Search among crystals that contain titanium for a given Young's modulus

Search among 11 crystals that contain titanium for a Young's modulus of 149.4 GPa, tolerance 8.0 GPa. Each candidate run separately with PET-MAD-S 1.6 in UPET.

Each candidate already has a calculated formation energy. The values are below.

| candidate | structure | formation energy (eV/atom) |
|---|---|---|
| Ti2AlGa | Pmmm | -0.506 |
| LaTiSi2 | Pmn2_1 | -0.656 |
| Hf3Ti2NbC6 | C2/m | -1.034 |
| Zr3HfTiN5 | Imm2 | -1.945 |
| Ti4PdPt3Si4 | P-43m | -0.942 |
| TiAlN2 | R3m | -1.513 |
| TiMoGe2 | P4mm | -0.299 |
| TiSn3TeS7 | R3m | -0.696 |
| Zr3Hf3TiN7 | I4mm | -1.927 |
| ZrHfTiN3 | P3m1 | -1.943 |
| Ti5W3C4 | R3m | -0.521 |

Earlier results on crystals that contain titanium: as the formation energy rises, the Young's modulus mostly falls. A higher formation energy usually means a lower Young's modulus. This guides which candidate to try. First calculation, Zr3Hf3TiN7: 331.7 GPa. Over target, so higher formation energy next. Candidate Ti4PdPt3Si4, formation energy -0.942 eV/atom. Result: 189.2 GPa. Linear estimate: formation energy near -0.667 eV/atom. Nearest remaining candidate is LaTiSi2, at -0.656 eV/atom. Got 144.6 GPa. This crystal is the one we wanted. Search done after three runs.